The question here is what biaxial strain in the (111) plane brings the Debye temperature of BAs (zinc blende) to 669.71 K, to within 1.00 K. Calculations with PBEsol in Quantum ESPRESSO answer it. Calculations were possible at -1.6, -0.8, 0, +0.8 and +1.6 %, and at no other settings.

At 0 % the result is 679.71 K. The value is above the target, but one run says nothing about the slope. A second run at +0.8 % gives 673.70 K. A straight line through the last two runs reaches the target at about +1.33 %. The nearest available setting is +1.6 %, which gives 667.13 K. Neither +0.8 % nor +1.6 % gets within the tolerance, although the target of 669.71 K lies between their results and the two settings are neighbours. Closest result: 667.13 K, from +1.6 %. By linear interpolation the target corresponds to about +1.29 %.